Here we search for the pressure that brings the lattice parameter a of ZrCr3N4 (Cmmm) to 5.993 Å within 0.006 Å, using CHGNet 0.3.0 in the chgnet package. We can only run the calculation at the following settings: 0, 3, 6 and 9 GPa.

We begin with 9 GPa, which gives 5.885 Å. So far the result is too low. We know that pressure usually shortens the lattice parameters, and this tells us which side to move to. The next setting is 6 GPa, and it gives 5.909 Å. The last step went the right way but not far enough, so we go further, to 3 GPa. This gives 5.945 Å. A straight line through the last two runs reaches the target at about -1.0 GPa. The nearest setting available is 0 GPa, and it gives 5.995 Å. This matches the target of 5.993 Å within the tolerance, so the search stops after four runs.